Step by step: choosing the biaxial strain in its plane for a wanted ionisation energy in WSe2 (single layer)

The task: find the biaxial strain in its plane at which WSe2 (single layer) has an ionisation energy of 5.063 eV, give or take 0.008 eV. Calculations with PBE, run in Quantum ESPRESSO, will answer it. In this tutorial, the only settings we can run are -1, 0, +1 and +2 %.

Starting at 0 %, the result is 5.083 eV.

Too high so far. One run is not enough to tell the direction, so the next calculation is at −1 %, giving 5.041 eV.

Since −1 % and 0 % are neighbouring settings and their results lie on opposite sides of 5.063 eV, there is nothing in between to try, and neither result is within the tolerance. The best we can report is 0 %, with 5.083 eV. Linear interpolation between the two gives about −0.5 % as the point where the target would be reached.